## Finding the strain along [100] under uniaxial stress at which Cd3Hg3Se2S4 (Cm) reaches a chosen volume per atom

Using Quantum ESPRESSO and PBEsol, we look for the strain along [100] under uniaxial stress at which the calculated volume per atom of Cd3Hg3Se2S4 (Cm) equals 26.18 Å³, allowing a deviation of 0.01 Å³. The calculations in this exercise can only be run at the following settings: -1.6, -0.8, 0, +0.8 and +1.6 %.

The first calculation, at +0.8 %, yields 26.30 Å³. Our current result is too high, and we know that stretching a crystal usually gives it more volume. This tells us which side of the range to search, and the next run, with 0 %, gives 26.24 Å³. If we draw a straight line through the two most recent results, it meets the target near -0.80 %. We therefore run at -0.8 %, the closest setting we can use, and get 26.18 Å³. The result is within the accepted tolerance, so we can stop.